Tuning the minimum direct gap of ScGa2InO6 (R3) by biaxial strain in the (0001) plane

For ScGa2InO6 (R3), the biaxial strain in the (0001) plane is adjusted until the calculated minimum direct gap lies within 0.01 eV of 3.05 eV. All runs use rev-vdW-DF2 in VASP. Crystal structures were relaxed beforehand with PBEsol. Calculations are available only at the following settings: -3, -2, -1 and 0 %.

The first run, at 0 %, gives 2.97 eV. With −1 %, the next run gives 3.05 eV. This setting was chosen because the first run, made at the outermost available setting, gave a value below the target, which leaves settings on one side only. The result lies within the tolerance, so the search ends here.